Strain along [001] under uniaxial stress and the density of PdPtSi2 (Pmc2_1)

For PdPtSi2 (Pmc2_1), the question was at which strain along [001] under uniaxial stress its density would equal 10.065 g/cm³, within 0.007 g/cm³. It was answered with PBEsol calculations run in GPAW 26.7.0. Runs were possible only at -2, -1, 0, +1 and +2 %.

The starting point was 0 %, where the value came out as 10.048 g/cm³. At this point the result was too low. It is known that stretching a crystal usually lowers its density, so the search moved to −1 %. This gave 10.083 g/cm³. The search ended without a match. Settings −1 % and 0 % are neighbours, and their results bracketed 10.065 g/cm³, yet both fell outside the tolerance. 0 % came closest at 10.048 g/cm³, and linear interpolation placed the target near −0.5 %.